Which of these 13 crystals of space group I-4m2 reaches an elastic constant C44 of 49 GPa? A miss of up to 2 GPa is allowed. We compute the elastic constant C44 of one candidate after another, using PET-OMat-S in UPET 0.3.1.

The table shows the volume per atom for every candidate, taken from earlier calculations.

| candidate | volume per atom (Å³) |
|---|---|
| Al2GaP3 | 20.879 |
| Cd5Se2S3 | 27.597 |
| Al3SbAs2 | 25.663 |
| TiAgRu2 | 14.983 |
| BeCd2Te2Se | 29.319 |
| Al2GaSb3 | 30.169 |
| In2AgAsSe2 | 29.242 |
| Ge4C | 18.513 |
| Al5As2N3 | 14.733 |
| Si5Sn | 22.622 |
| Al2GaAs3 | 23.631 |
| Si2Ge3Sn | 24.382 |
| Si5C | 16.654 |

We use a rule from earlier results for crystals of space group I-4m2. A larger volume per atom usually comes with a lower elastic constant C44. This guides the choice.

First up is Al5As2N3, with a result of 72 GPa.

A larger volume per atom should bring the value down. So we try Ge4C, at 18.513 Å³. The result is 66 GPa.

Drawing a straight line through the last two results suggests a volume per atom of about 29.223 Å³. Next is In2AgAsSe2, which comes nearest with 29.242 Å³. It returns 23 GPa.

The last two results, joined by a straight line, point to a volume per atom of roughly 22.755 Å³. Next: Si5Sn (22.622 Å³), result 57 GPa.

A straight line through the last two results puts the target at a volume per atom of about 24.180 Å³. Of the candidates left, Si2Ge3Sn comes nearest, at 24.382 Å³, and it gave 48 GPa.

That is the crystal we wanted. It took five runs.